# Search for a specific change in volume per atom among point defects in crystals that contain sulfur

Among 12 point defects in crystals that contain sulfur, I looked for one with a change in volume per atom of −1.58 % (within 0.20 %), calculating candidates one by one with PBE+D3(BJ) in GPAW.

From earlier calculations, the distance to the site's neighbours is already available for all candidates:

\begin{tabular}{lrrr}
\hline
candidate & crystal structure & defect & mean distance to neighbours (Å) \\
\hline
Ga2SeS & P-6m2 & Sn-doped, cell of 32 atoms & 2.634 \\
GaS & R-3m & As-doped, +2.4\% biaxial strain in the (0001) plane, cell of 64 atoms & 2.433 \\
ZrMoS4 & R3m & Hf-doped, cell of 24 atoms & 2.513 \\
ZrTiS4 & P-3m1 & P-doped, cell of 24 atoms & 2.579 \\
ZrMoTeS3 & P3m1 & 16.7\% I & 2.824 \\
TaWSe3S & P3m1 & Cl-doped, cell of 24 atoms & 2.565 \\
PtSn3S8 & C2/m & Cl-doped, cell of 24 atoms & 2.755 \\
TaMoSe3S & P3m1 & 8.33\% As, +1\% biaxial strain in the (0001) plane & 2.613 \\
TiNbSn2S8 & P3m1 & Bi-doped, cell of 36 atoms & 2.677 \\
Sn3Se5S & P3m1 & Sb-doped, cell of 36 atoms & 2.761 \\
Sn3Se4S2 & P3m1 & 25\% Bi & 3.034 \\
ReMoTeS3 & P3m1 & Sb-doped, cell of 24 atoms & 2.793 \\
\hline
\end{tabular}

Among point defects in crystals that contain sulfur, a larger distance to the site's neighbours has generally gone together with a larger change in volume per atom in earlier results. The selection here is guided accordingly.

Starting with P-doped ZrTiS4, the result is −1.90 %. Since the result is below the target, I chose a crystal with a larger distance to the site's neighbours, namely Sn-doped Ga2SeS (2.634 Å), which gave 1.03 %. The value is too high. Moving to a smaller distance to the site's neighbours, the next candidate was TaMoSe3S with 8.33% As, with 2.613 Å, and it gave −0.60 %. I have to report that the search did not turn up the crystal. From the data collected so far, and following the selection rule, its distance to the site's neighbours ought to lie between 2.579 Å and 2.613 Å. No candidate that has not yet been tried sits in that window. For reference, the closest result was −1.90 % for P-doped ZrTiS4.